## Which of the crystals of space group R-3 has the volume per atom we want

So we have 14 crystals of space group R-3 to pick from. Target volume per atom: 29.8 Å³, tolerance 0.5 Å³. Calculations are PBEsol in GPAW, one crystal at a time.

What we know going in is the mean atomic mass of every candidate:

```
candidate  mean atomic mass (u)
Ba2SrTeO6                 58.59
MgSnO3                    38.20
Ba2SrWO6                  64.21
CaY2CrO6                  36.59
PdSnCl6                   54.73
PdPt3As8                 107.59
Sn                       118.71
Cu2IrReN6                 58.96
MgTiF6                    23.27
WTeO6                     50.93
CdPtF6                    52.68
ZnMoO3                    41.87
Ir3RuSe8                 109.12
Sc2O3                     27.58
```

Earlier results on crystals of space group R-3 tell us something. Mean atomic masses and volumes per atom mostly rise together there. A higher mean atomic mass points to a larger volume per atom. That guides the search.

Let's begin with MgSnO3. We get 11.3 Å³.

Below target. Next is Sn, whose mean atomic mass is higher, at 118.71 u. We get 30.0 Å³.

That matches 29.8 Å³. This is the one. It took two runs.